### Finding the biaxial strain in the (0001) plane that gives CdTiO3 (R-3) a chosen mean nearest-neighbour distance

We want to find the biaxial strain in the (0001) plane at which CdTiO3 (R-3) has a mean nearest-neighbour distance of 1.9470 Å, give or take 0.0010 Å. To do so, we run calculations with LDA in CP2K. The calculations can only be carried out at a fixed set of settings, namely -2, -1, 0, +1 and +2 %.

At 0 %, the starting point, the result is 1.9342 Å. The value so far is too low. Since stretching a crystal usually moves its atoms apart, the next setting to try is +1 %, on the side this points to. It gives 1.9408 Å. If the result changed in a straight line, the target would lie at about +1.9 %. The run at +2 %, the nearest available setting, gives 1.9474 Å. With this, the target of 1.9470 Å is met within the tolerance, and no further runs are needed.